In this exercise, the band gap of 11 crystals that contain selenium is calculated candidate by candidate with RPBE in PySCF, until one is found at 1.652 eV within 0.070 eV. It should be mentioned that the crystal structures had been relaxed with PBEsol before these values were calculated.

The known values of the mean atomic mass for the candidates are given in the following table.

| candidate | mean atomic mass (u) |
|---|---|
| AlAgSeS (I2_12_12_1) | 61.5 |
| Lu2SeO2 (P-3m1) | 92.2 |
| Sb2SeSI2 (Pmn2_1) | 101.4 |
| Hg3SeS2 (P-3m1) | 124.1 |
| Hf3PbSe8 (Cmmm) | 114.5 |
| SbSeI (Pnma) | 109.2 |
| CsK3Se6 (Cm) | 72.4 |
| Sb4SeS3I4 (Pm) | 97.5 |
| ZnHgSnSe4 (I-4) | 100.1 |
| AlAgSeS (P-4) | 61.5 |
| HfSn3Se8 (Pm-3m) | 97.2 |

For crystals that contain selenium, earlier results indicate that the band gap is mostly smaller where the mean atomic mass is higher. The choice of candidate is guided accordingly. Starting with ZnHgSnSe4, we obtain 0.871 eV. Since the value is too low, the next candidate should have a lower mean atomic mass. We choose CsK3Se6 (72.4 u), which gives 0.769 eV. The result for CsK3Se6 does not follow the expected tendency, moving away from the target. We conclude that the mean atomic mass is not all that counts and carry on. As the result is too low, we proceed to AlAgSeS (I2_12_12_1), whose mean atomic mass of 61.5 u is lower. The calculation gives 1.678 eV. This crystal is therefore the one sought, and the search ends here.